The search determines the biaxial strain in the (001) plane at which the minimum direct gap of HfCdCu2O4 (C2/m) reaches 1.23 eV to within 0.01 eV, using PBE calculations in VASP. Values exist only at 0, +1, +2 and +3 %, with no intermediate settings.

At 0 % the result is 1.42 eV. The next run uses +2 % and gives 1.30 eV. It lies on the only remaining side, because the first run, at an extreme setting, was too high.

A straight line through the last two runs reaches the target at about +3.2 %, and the nearest available setting, +3 %, gives 1.23 eV. The result matches the target of 1.23 eV within the tolerance, so the search ends after three runs.

The runs are tabulated below in order of execution.

| strain (%) | minimum direct gap (eV) |
|---|---|
| 0 | 1.42 |
| 2 | 1.30 |
| 3 | 1.23 |